Which of 9 films with (10-10) faces has a surface energy of 1.51 J/m², within 0.08 J/m²? The surface energy is calculated with PBEsol in VASP, one candidate at a time.

The following table lists the mean nearest-neighbour distance of each candidate, taken from earlier calculations.

```json
[
  {"candidate": "GaInN2(10-10)", "crystal structure": "R-3m", "film": "5.4 Å", "mean nearest-neighbour distance (Å)": 1.95},
  {"candidate": "NiCu(10-10)", "crystal structure": "R-3m", "film": "5.7 Å", "mean nearest-neighbour distance (Å)": 2.41},
  {"candidate": "MgCdO2(10-10)", "crystal structure": "R-3m", "film": "5.4 Å", "mean nearest-neighbour distance (Å)": 1.99},
  {"candidate": "Mg(10-10)", "crystal structure": "hcp", "film": "16.5 Å", "mean nearest-neighbour distance (Å)": 3.12},
  {"candidate": "NaSnSb(10-10)", "crystal structure": "P6_3mc", "film": "3.7 Å", "mean nearest-neighbour distance (Å)": 2.88},
  {"candidate": "ZrVN2(10-10)", "crystal structure": "R-3m", "film": "3.6 Å", "mean nearest-neighbour distance (Å)": 1.98},
  {"candidate": "Cs2ScCoBr6(10-10)", "crystal structure": "P-3m1", "film": "6.6 Å", "mean nearest-neighbour distance (Å)": 2.79},
  {"candidate": "MgTe(10-10)", "crystal structure": "wurtzite", "film": "4.0 Å", "mean nearest-neighbour distance (Å)": 2.72},
  {"candidate": "MnPdGe(10-10)", "crystal structure": "P-62m", "film": "4.1 Å", "mean nearest-neighbour distance (Å)": 2.55}
]
```

Since earlier results for films with (10-10) faces show that those with a larger mean nearest-neighbour distance mostly have a lower surface energy, the mean nearest-neighbour distance of each candidate offered a guide to where its surface energy would lie.

The first candidate is MgCdO2(10-10), and its surface energy comes out as 1.63 J/m². This is too high, so a crystal with a larger mean nearest-neighbour distance is next: NiCu(10-10), whose mean nearest-neighbour distance is 2.41 Å. It gives 2.31 J/m². The rule of thumb does not hold for NiCu(10-10), whose result moved away from the target. Other factors besides the mean nearest-neighbour distance play a part, and the search goes on. With the value too high, a candidate with a larger mean nearest-neighbour distance follows. Cs2ScCoBr6(10-10), whose mean nearest-neighbour distance is 2.79 Å, gives 0.10 J/m². According to a straight line through the last two results, a mean nearest-neighbour distance of about 2.55 Å should meet the target. The closest of the remaining crystals is MnPdGe(10-10), with 2.55 Å, which gives 1.55 J/m². The crystal therefore meets the condition, and no further candidates need to be checked.